Using SevenNet-0 in SevenNet 0.13.0, we calculate the transverse speed of sound of candidates from a set of 12 crystals of space group Cm, one at a time, until one lies within 0.060 km/s of 3.382 km/s.

For each candidate, the volume per atom is known from previous calculations:

| candidate | volume per atom (Å³) |
|---|---|
| In6As5P | 28.985 |
| CaMg2ZnCd2O6 | 14.682 |
| VMo2Si5Ge | 13.697 |
| Lu2HfSiO7 | 14.190 |
| Ag2HgSiTe2SeO | 26.805 |
| Al2In3As2P3 | 24.982 |
| Al4In4P7N | 22.044 |
| Si4Ge5Sn | 23.101 |
| ZnGaAgSe3 | 25.157 |
| ZrHf4W3C8 | 11.776 |
| MgZn2CdSe4 | 25.997 |
| Li7AgO4 | 9.677 |

Within crystals of space group Cm, earlier results link the two properties. Crystals with a larger volume per atom mostly have a lower transverse speed of sound, and we pick the next candidate with this in mind.

For ZnGaAgSe3, the first crystal we try, the result is 1.648 km/s. We are below the target. The next crystal, ZrHf4W3C8, has a smaller volume per atom (11.776 Å³) and gives 2.770 km/s. Too low. We pick Li7AgO4, whose volume per atom is smaller at 9.677 Å³, and obtain 3.410 km/s. That matches the target within the tolerance, and the search ends with this crystal.